The aim was to find the strain along [100] under uniaxial stress at which the uniaxial stress of HfCd2Cu4SnS8 (Amm2) reached -0.6 GPa, within 0.1 GPa. This was done with PBEsol calculations in GPAW. The calculations were restricted to the settings -1.6, -0.8, +0.8 and +1.6 %, and no other values were accessible.

A first run was made at +1.6 % and gave 1.1 GPa.

The value so far was too high. Since more stretching needs more tensile stress, the next run used -0.8 %, which gave -0.6 GPa. This met the target: at -0.8 %, the result was -0.6 GPa.